This section finds the biaxial strain in the (0001) plane at which CoIrRu (P3m1) has a maximum atomic spin moment of 1.223 μB, within 0.005 μB. The runs use PBEsol in VASP. Values can be obtained at -2.25, -1.5, -0.75 and 0 %, but not in between.

The first setting is 0 %. It gives 1.330 μB.
Too high a result at the end of the range leaves only one direction open. The first run gave such a result. The next run therefore uses -0.75 %. It yields 1.296 μB.
A linear estimate from the last two runs puts the target near -2.36 %. The closest available setting is -2.25 %, which gives 1.224 μB.
With this, the target is reached. Three runs were needed in total.